Using PBEsol in the unnamed plane-wave code, we look for the biaxial strain in the (0001) plane at which the in-plane stress of ZnCdSeS (R3m) equals 0.5 GPa to within 0.1 GPa. Keep in mind that calculations are available only at -1, -0.5, +0.5 and +1 %, so the answer has to be one of these settings.

Starting at −1 %, we find −1.0 GPa. So far the result is too low. Recall that more stretching needs more tensile stress. Following that, we try +0.5 % next and obtain 0.5 GPa. That is close enough to the target of 0.5 GPa, and the search ends after two runs.